Sought is the crystal among 11 crystals of space group P4/nmm that contain arsenic with a formation energy of -0.2151 eV/atom, within 0.0200 eV/atom. The formation energy is calculated one candidate at a time with SevenNet-l3i5 in SevenNet 0.13.0. For each candidate, the volume per atom from previous calculations is shown in the table below.

```json
[
  {"candidate": "ZrAuSiAs", "volume per atom (Å³)": 18.0},
  {"candidate": "LiFeAs", "volume per atom (Å³)": 15.1},
  {"candidate": "ZrAgSiAs", "volume per atom (Å³)": 18.0},
  {"candidate": "LiBeAs", "volume per atom (Å³)": 14.5},
  {"candidate": "MnZnAs", "volume per atom (Å³)": 16.1},
  {"candidate": "MgCuAs", "volume per atom (Å³)": 16.8},
  {"candidate": "SrNi2As2", "volume per atom (Å³)": 17.6},
  {"candidate": "Mn2As", "volume per atom (Å³)": 13.8},
  {"candidate": "MnFeAs", "volume per atom (Å³)": 13.2},
  {"candidate": "ZrCuSiAs", "volume per atom (Å³)": 16.4},
  {"candidate": "SrZnAsF", "volume per atom (Å³)": 19.7}
]
```

Earlier results for crystals of space group P4/nmm that contain arsenic show that those with a larger volume per atom mostly have a lower formation energy. This is used to guide the choice of candidates.

1. The search starts with ZrAuSiAs, for which -0.5043 eV/atom is obtained.
2. The result is too low. MgCuAs, whose volume per atom is smaller at 16.8 Å³, follows and gives -0.3586 eV/atom.
3. A linear estimate from the last two results places the target near a volume per atom of 15.6 Å³. The closest remaining candidate, LiFeAs at 15.1 Å³, yields -0.4754 eV/atom.
4. The result for LiFeAs moved away from the target, against the rule of thumb, so the volume per atom is not all that counts. The search is continued. Since the value is too low, Mn2As is calculated next for its smaller volume per atom of 13.8 Å³. The result is -0.2152 eV/atom.

With four runs made in total, this crystal is identified as the one sought.